The question addressed is at which strain along [110] under uniaxial stress the volume per atom of AlInP2 (P-4m2) reaches 22.65 Å³, within 0.01 Å³. This is answered by PBEsol calculations in Quantum ESPRESSO. The runs are limited to -1.6, -0.8, 0, +0.8 and +1.6 %, and no other settings can be calculated.

A first run was made at +0.8 %, giving 22.81 Å³. The result so far is too high. Given that stretching a crystal usually gives it more volume, the appropriate next setting is 0 %, and the value obtained with it is 22.75 Å³. Drawing a straight line through the last two results gives about -1.33 % for the target. At -1.6 %, the nearest setting available, 22.65 Å³ was found. This agrees with the target of 22.65 Å³ within the tolerance. The search is therefore completed, after three runs.